The mean nearest-neighbour distance of Zn8SeS7 (P3m1) is to be brought to 2.219 Å, within 0.007 Å, by a suitable choice of pressure. The calculations use PBEsol in VASP 6.6.1. Only the settings 0, 5, 10, 15 and 20 GPa are available for runs.

At 0 GPa, the first run yields 2.326 Å.

Here the value is too high, and pressure usually brings the atoms closer together. This points to 10 GPa as the next setting, which yields 2.249 Å.

The last two results, joined by a straight line, reach the target at about 13.9 GPa. A run at 15 GPa, the nearest setting, gives 2.220 Å.

The target, 2.219 Å, is reached within the tolerance, so the search ends.